## Search over pressure for a chosen lattice parameter a of Al (fcc)

A lattice parameter a of 4.00 Å, within 0.01 Å, is targeted for Al (fcc) by varying the pressure. All runs were made in LAMMPS 22 Jul 2025 with EAM. Apart from 0, 3, 6, 9 and 12 GPa, no settings are accessible to the runs.

The first run, at 6 GPa, gives 3.96 Å. The value so far is too low. Since pressure usually shortens the lattice parameters, the next run uses 0 GPa, which gives 4.05 Å. From a straight line through the two most recent results, the target should be met near 3.3 GPa. The run was made at 3 GPa, the nearest possible setting, giving 4.00 Å. That lies within the tolerance, and no further runs were needed.